Problem: find the strain along [0001] under uniaxial stress for which the volume per atom of Nb3Co7Mo3 (R3m) is 13.245 Å³, within 0.010 Å³. Method: calculations with MACE-MPA-0, carried out in MACE 0.3.16. The available settings are -2, -1, 0, +1 and +2 %, and no other values can be run.

Starting at 0 %, we obtain 13.141 Å³.

It is known that stretching a crystal usually gives it more volume. Since the value so far is too low, this points the search toward +1 %, and that setting gives 13.192 Å³.

A linear estimate based on the last two runs gives about +2.0 %. Running at the nearest setting, +2 %, yields 13.243 Å³.

The search is therefore complete after three runs, with the result within the tolerance.